At which pressure does the volume per atom of Ge (P6_3/mmc) come to 21.875 Å³, within a tolerance of 0.090 Å³? Calculations with PET-OMAD-S, carried out in UPET, are used to answer this. Runs were possible at 0, 1.5, 3 and 6 GPa only, and the discussion below is confined to these settings.

At 0 GPa, the initial calculation yields a value of 22.768 Å³. At 1.5 GPa, the calculation gives 22.283 Å³. This setting was selected because the preceding value was too high and because pressure lowers the volume per atom.

Linear estimation from the two latest runs suggests a setting of about 2.8 GPa. The nearest available choice, 3 GPa, is calculated next and yields 21.856 Å³. As this value is within the tolerance of the target, the search is concluded, having required three runs in total.